The runs below seek the biaxial strain in the (001) plane at which MgZn3O4 (Pmm2) has a volume per atom of 11.71 Å³, within 0.01 Å³. All of them were carried out with PBEsol in VASP. Because runs are possible only at -3, -2, -1 and 0 %, any setting outside this list lies beyond what the data set can address.

The initial run is made at 0 % and gives 11.84 Å³. The value so far was too high, and since stretching a crystal usually gives it more volume, the search moved to -1 %, which gave 11.79 Å³. From a straight line through the previous two points, the target should lie at about -2.6 %. The run at -3 %, the closest setting available, returns 11.64 Å³. A straight line through the last two runs reaches the target at about -2.1 %. The nearest available setting is -2 %, and the run there gives 11.72 Å³. That result lies close enough to the target of 11.71 Å³, and no further runs were needed.